To find a crystal among 13 crystals with the antifluorite structure with a Young's modulus of 99.14 GPa (within 5.00 GPa), I calculated candidates one at a time using PET-OMat-S in UPET 0.3.1. From earlier calculations, the mean nearest-neighbour distance of each candidate is already known:

| candidate | mean nearest-neighbour distance (Å) |
|---|---|
| Al2Ru | 2.5381 |
| Ga2Pt | 2.6069 |
| Ga2Au | 2.6833 |
| Mg2Ge | 2.7759 |
| Mg2Si | 2.7567 |
| In2Cu | 2.7583 |
| Rb2S | 3.3931 |
| Na2S | 2.8440 |
| Ti2Ni | 2.5309 |
| Ru2P | 2.3997 |
| Cu2C | 2.1534 |
| In2Ir | 2.7812 |
| Al2Co | 2.4503 |

Among crystals with the antifluorite structure, a larger mean nearest-neighbour distance mostly goes with a lower Young's modulus, at least in earlier results. That is a useful guide here.

I began with Ru2P and got a Young's modulus of 153.72 GPa.

That is too high, so a crystal with a larger mean nearest-neighbour distance comes next: Ga2Au, whose mean nearest-neighbour distance is 2.6833 Å. It gives 51.14 GPa.

A straight line through the last two results puts the target at a mean nearest-neighbour distance of about 2.5506 Å. Of those left, Al2Ru comes nearest (2.5381 Å), and it gives 95.69 GPa.

Close enough: this is the crystal that was wanted.